## Matching a required defect formation energy within chromium vacancies

Goal: pick, from 13 chromium vacancies, a crystal with a defect formation energy of 2.82 eV within 0.10 eV. The defect formation energy comes from PBE runs in VASP, one candidate at a time. The following table gives the outward shift of the neighbours of the candidates, taken from earlier calculations.

```
candidate	crystal structure	defect	mean outward shift of neighbours (Å)
MgCr2O4	I4_1/amd	Cr vacancy, cell of 27 atoms	0.187
Cr2HgS4	spinel	Cr vacancy, cell of 27 atoms	0.140
MnCrO4	Cmmm	Cr vacancy, cell of 23 atoms	0.130
NbCr2	cubic Laves	Cr vacancy, cell of 23 atoms	-0.074
LaCrO3	R-3c	Cr vacancy, cell of 29 atoms	0.154
CrAuO2	R-3m	Cr vacancy, cell of 27 atoms	0.241
NbCrN	P4/nmm	Cr vacancy, cell of 23 atoms	0.046
CrFeO3	R-3	Cr vacancy, cell of 39 atoms	0.187
KCrS2	R-3m	Cr vacancy, cell of 27 atoms	0.267
ZrHfCrN3	P3m1	Cr vacancy, cell of 23 atoms	0.094
ZnCr2O4	I4_1/amd	Cr vacancy, cell of 27 atoms	0.180
ZnCr2Se4	spinel	Cr vacancy, cell of 27 atoms	0.043
CrSi2	P6_222	Cr vacancy, cell of 26 atoms	-0.033
```

The choice draws on earlier results for chromium vacancies: where the outward shift of the neighbours is larger, the defect formation energy is mostly higher as well.

The search begins with the Cr vacancy in CrSi2. Its defect formation energy comes out at 1.68 eV. Below target. Next comes the Cr vacancy in NbCrN, with a larger outward shift of the neighbours (0.046 Å), and the result is 2.75 eV. This crystal satisfies the target of 2.82 eV within the tolerance, and the search closes after two runs.